I sought the pressure at which the lattice parameter c of Al10WMo (P312) reaches 8.6581 Å within 0.0100 Å, using RPBE+SOC calculations in the unnamed plane-wave code. Calculations can be carried out only at the following settings: 0, 4, 8 and 16 GPa.

My first run used 0 GPa and gave a value of 8.9401 Å. It is known that pressure usually shortens the lattice parameters. As my value so far was too high, I moved to 4 GPa, where the calculation gave 8.8558 Å. The last two runs, joined by a straight line, point to about 13.4 GPa. At 16 GPa, the closest available setting, I obtained 8.6526 Å. The result agrees with the target within the tolerance, and the search was complete after three runs.

Below, each of the runs described above appears in the order in which I performed it.

```
pressure (GPa)   c (Å)
0               8.9401
4               8.8558
16              8.6526
```